### Reaching a target density in Cs2SnPbBr6 (Fm-3m) by varying the strain along [001] under uniaxial stress

Which strain along [001] under uniaxial stress gives Cs2SnPbBr6 (Fm-3m) a density of 4.49 g/cm³, within 0.01 g/cm³? We find out by calculation with PBEsol in GPAW. Only the settings -0.8, 0, +0.8 and +1.6 % are open to us.

We begin at 0 %. The result is 4.52 g/cm³. At this point the value is too high. A known fact helps here: stretching a crystal usually lowers its density. It points the search toward +0.8 %. The value for +0.8 % is 4.49 g/cm³. That result is close enough to the target of 4.49 g/cm³. The search stops here.